Calculations with MACE-MPA-0 in MACE, made for one candidate at a time, are to find which of 10 films that contain indium has a surface energy of 0.263 J/m², within 0.040 J/m².

For each candidate the mean nearest-neighbour distance is already known from earlier work of this kind and appears in the table that follows.

\begin{tabular}{lrrr}
\hline
candidate & crystal structure & film & mean nearest-neighbour distance (Å) \\
\hline
AlIn2As3(010) & Cc & 12.8 Å & 2.53 \\
Ga5InP6(010) & Cm & 17.5 Å & 2.38 \\
Ga2In3Te3Se2(100) & C2/m & 9.5 Å & 2.75 \\
Ti2InN3(10-10) & P-3m1 & 8.0 Å & 1.95 \\
InBPN(11-20) & P3m1 & 10.1 Å & 1.77 \\
GaInSbP(11-20) & R3m & 4.3 Å & 2.48 \\
GaInO3(0001) & R-3 & 4.8 Å & 2.01 \\
InAgO2(10-10) & R-3m & 3.8 Å & 2.11 \\
GaInN2(110) & I-42d & 3.4 Å & 1.91 \\
Ga2InB2P5(100) & I-4m2 & 7.2 Å & 2.13 \\
\hline
\end{tabular}

Among films that contain indium, a larger mean nearest-neighbour distance has mostly gone together with a lower surface energy in earlier results, and the choice of candidates follows this trend.

The calculation for the first candidate, GaInO3(0001), yields 1.258 J/m².

To bring the value down, a crystal with a larger mean nearest-neighbour distance is needed. Ga2In3Te3Se2(100), with 2.75 Å, gives 0.163 J/m².

The value falls short of the target, so the search moves to a smaller mean nearest-neighbour distance, taking GaInSbP(11-20) (2.48 Å). Its result is 0.269 J/m².

With 0.269 J/m², GaInSbP(11-20) meets the target of 0.263 J/m². The search took three runs.